### Finding a target minimum direct gap within films that contain aluminium

The search covers 13 films that contain aluminium. Goal: a minimum direct gap of 2.54 eV, within 0.08 eV. Each candidate is run separately with PBEsol in VASP.

Candidates and their mean nearest-neighbour distance, from earlier calculations:

```
candidate           crystal structure    film  mean nearest-neighbour distance (Å)
Sc2AlIn2N5(010)                  Imm2   4.5 Å                               2.1600
TaAlO4(100)                      C2/m  17.4 Å                               1.8645
Al2In3As3P2(11-20)                R3m   6.2 Å                               2.4562
Al2AsP(11-20)                     R3m  11.8 Å                               2.3721
Sc2AlN3(001)                     Immm  18.3 Å                               2.0955
AlGa2N3(100)                   Cmc2_1  14.2 Å                               1.8873
AlGaInAs3(010)                   Imm2   4.1 Å                               2.4381
Al4InSb5(11-20)                   R3m   4.4 Å                               2.6432
Al3In2AsP4(100)                  Imm2   6.0 Å                               2.3981
AlInAsP(100)                   Pmn2_1   4.1 Å                               2.3863
MgAlInO4(11-20)                   R3m   8.2 Å                               1.9140
MgAlGaO4(11-20)                   R3m   6.3 Å                               1.8553
ScAlGaN3(110)                    I4mm   6.5 Å                               2.0288
```

The choice rests on earlier results for films that contain aluminium. There, the minimum direct gap is mostly smaller where the mean nearest-neighbour distance is larger.

The first candidate is ScAlGaN3(110). Its minimum direct gap comes out as 1.49 eV. Too low. A crystal with a smaller mean nearest-neighbour distance comes next: MgAlGaO4(11-20), at 1.8553 Å. It gives 2.57 eV. That matches 2.54 eV within the tolerance, so this is the crystal.